Finding the biaxial strain in the (001) plane that sets the density of Mn5Pt2Re (P4/mmm)

At which biaxial strain in the (001) plane does the density of Mn5Pt2Re (P4/mmm) reach 12.88 g/cm³, within 0.05 g/cm³? We answer this with PBE calculations in the unnamed plane-wave code. Calculations exist for -3, -1.5, 0, +1.5 and +3 % and for no other settings.

We start at 0 %. The result is 13.48 g/cm³.

The value so far is too high. Since stretching a crystal usually lowers its density, the next setting is +1.5 %. It gives 13.22 g/cm³.

A straight line through the last two runs reaches the target near +3.5 %. The closest available setting is +3 %, which gives 12.90 g/cm³.

That is close enough to 12.88 g/cm³. The search stops after three runs.